A survey of crystals that contain gallium for a target formation energy

There are 10 crystals that contain gallium to choose from, and the aim is a formation energy of −0.2121 eV/atom, within 0.0400 eV/atom. Each candidate's formation energy is computed separately at the PBEsol level in the unnamed code. For each candidate the volume per atom has been computed before, and the results are set out here.

```
candidate   structure  volume per atom (Å³)
GaIn6P7           R3m                 24.64
GaRh5P         P4/mmm                 13.74
Ga2SbAsN2        P3m1                 17.09
Ga2InB2Sb5        R3m                 25.11
Ga3Te4          Fd-3m                 28.15
Al4GaAs5          R3m                 22.81
ZnGa2SiN4       I-42m                 10.77
AlGaIn2Sb4         Cm                 31.59
ZnGa2Se4          I-4                 23.52
LaLuGa2O6         R32                 11.23
```

For crystals that contain gallium, previous results indicate that the formation energy tends to be higher when the volume per atom is larger. This tendency informs which candidate is tried.

1. The calculation for Ga3Te4, the first candidate, yields −0.1542 eV/atom.
2. The value lies above the target, and GaIn6P7, whose volume per atom of 24.64 Å³ is smaller, is tried next. The result is −0.2221 eV/atom.

This crystal therefore meets the requirement, and the search is complete.